This search covers 9 crystals that contain hydrogen. The goal is an electronic permittivity of 4.27, within 0.10. Candidates are calculated one at a time with PBEsol in the unnamed code.

The minimum direct gap of each candidate was calculated earlier. The next table gives these values.

\begin{tabular}{lrr}
\hline
candidate & structure & minimum direct gap (eV) \\
\hline
Li4HN & I4\_1/a & 2.32 \\
YHO2 & Pmn2\_1 & 5.05 \\
LiCuHBr & P3m1 & 1.53 \\
CaH2 & Pnma & 3.55 \\
KLaZnH6 & P3m1 & 1.50 \\
SrH2 & Pnma & 3.67 \\
MgH2 & Pnma & 3.20 \\
BaH2 & Pnma & 3.14 \\
SrH2 & fluorite & 2.60 \\
\hline
\end{tabular}

For crystals that contain hydrogen, earlier results link two properties. A larger minimum direct gap mostly comes with a lower electronic permittivity. We pick candidates with this in mind.

We start with YHO2. The result is 3.71.

This is too low. So we pick a crystal with a smaller minimum direct gap: SrH2 (Pnma), with 3.67 eV. It gives 4.32.

The value agrees with 4.27 within the tolerance. So this crystal is the one we wanted.